Using rigid-ion Morse in LAMMPS, we search for the strain along [111] under uniaxial stress that gives MgO (rock salt) a volume per atom of 9.52 Å³, within a tolerance of 0.01 Å³. In this set of calculations, runs are possible at 0, +0.75, +1.5 and +2.25 % and nowhere in between.

The first run, at +2.25 %, gives 9.65 Å³. We are too high at the moment. Recall that stretching a crystal usually gives it more volume. Following that, we try +0.75 % next, which gives 9.57 Å³.

A straight line through the last two runs reaches the target at about −0.19 %. The nearest available setting is 0 %, and it gives 9.53 Å³. That meets the target, so we stop after three runs.